The task: find the biaxial strain in the (001) plane at which YHf2Ta (Pmm2) has a density of states near the Fermi level of 1.075 states/eV per atom, to within 0.006 states/eV per atom. Each run is a PBE calculation in GPAW 26.7.0. Only the settings -2.4, -1.6, -0.8 and 0 % are available for runs.

The search begins at 0 %, which gives 0.963 states/eV per atom.

The first result, taken at an end of the range, was too low. That leaves settings on one side only, so we go on with −1.6 %, which yields 1.021 states/eV per atom.

A linear estimate from the last two runs points to about −3.09 %, so we run at −2.4 %, the closest setting, and get 1.077 states/eV per atom.

That is close enough to 1.075 states/eV per atom, so we stop.